### Finding a crystal with a chosen minimum direct gap among crystals that contain silicon

Among 10 crystals that contain silicon, one with a minimum direct gap of 2.66 eV is wanted. Results within 0.07 eV count as a match. The minimum direct gap comes from LDA calculations in FLEUR, done for one candidate after another. Before these calculations, all structures were relaxed with PBE+D3(BJ). For all candidates, the mean atomic mass is already available. The following table lists it.

| candidate | structure | mean atomic mass (u) |
|---|---|---|
| SiSnS4 | P2/m | 45.84 |
| SiS2 | I-42d | 30.74 |
| SiSeS | P3m1 | 46.37 |
| SiCO4 | Cmmm | 17.35 |
| SiSnSe2S2 | P2/m | 61.48 |
| SiS2 | P2_1/c | 30.74 |
| SiS2 | CdI2 type | 30.74 |
| Si2CO2 | I-4m2 | 20.04 |
| GeSiC2 | P-6m2 | 31.18 |
| SiS2 | Ibam | 30.74 |

Among crystals that contain silicon, a higher mean atomic mass mostly goes with a smaller minimum direct gap. This is known from earlier results. It helps us choose the next candidate.

The first crystal to be calculated is SiSnS4. It gives 0.96 eV.

This result is too low. So the next candidate should have a lower mean atomic mass. I chose Si2CO2, with a mean atomic mass of 20.04 u. It gives 2.65 eV.

The result lies within the tolerance. This crystal is the answer, found after two runs.